For NbMoN2 (P-3m1), the biaxial strain in the (11-20) plane was sought at which the Fermi velocity equalled 5.81 ×10⁵ m/s to within 0.05 ×10⁵ m/s. The Fermi velocity was calculated with PBEsol using VASP. The calculations were restricted to 0, +1, +2 and +3 %, and no other settings were available.

The first run, at +1 %, gave 5.90 ×10⁵ m/s. The result exceeded the target. With only one run, the direction of change was not yet known, so a further run was made at +3 %, which gave 5.55 ×10⁵ m/s.

As the target was between the results obtained at +1 % and +3 %, the setting +2 % was tried next, giving 5.66 ×10⁵ m/s. The search ended without a setting inside the tolerance. Results at the adjacent settings +1 % and +2 % bracketed the target of 5.81 ×10⁵ m/s, with +1 % the closer at 5.90 ×10⁵ m/s. Interpolating linearly, the target would have been reached at roughly +1.4 %.